This section looks for a maximum atomic spin moment of 2.53 μB among 8 films that contain magnesium, with a tolerance of 0.06 μB. Calculations use PBEsol in Quantum ESPRESSO and are done one by one.

The following table gives the mean nearest-neighbour distance of every candidate. The values come from earlier calculations.

| candidate | crystal structure | film | mean nearest-neighbour distance (Å) |
|---|---|---|---|
| MgMnS2(001) | – | 10 Å, Mn at the surface | 2.50 |
| MgCo3O4(100) | C2/m | 9.5 Å | 1.96 |
| MgCo2O3(001) | – | 12 Å, Mg at the surface | 2.05 |
| Mg5Mn2Zn3O10(001) | – | 11 Å, Mn at the surface | 2.10 |
| MgFe2O3(001) | I4/mmm | 12.9 Å | 2.08 |
| Mg2MnB6(001) | C2/m | 12.3 Å | 1.90 |
| MgFeF4(010) | Cmmm | 10.2 Å | 1.97 |
| MgCoF4(010) | Cmmm | 6.6 Å | 1.95 |

The choice is guided by earlier results for films that contain magnesium. In these, the maximum atomic spin moment is mostly larger where the mean nearest-neighbour distance is larger.

Mg2MnB6(001) is calculated first. The maximum atomic spin moment is 2.24 μB. The result falls short of the target. We move to MgFeF4(010), with a larger mean nearest-neighbour distance of 1.97 Å, and get 3.40 μB. Drawing a straight line through the last two results gives a mean nearest-neighbour distance near 1.92 Å. Next is MgCoF4(010), with 1.95 Å. It gives 2.49 μB. This is the crystal sought. The search ends after three runs.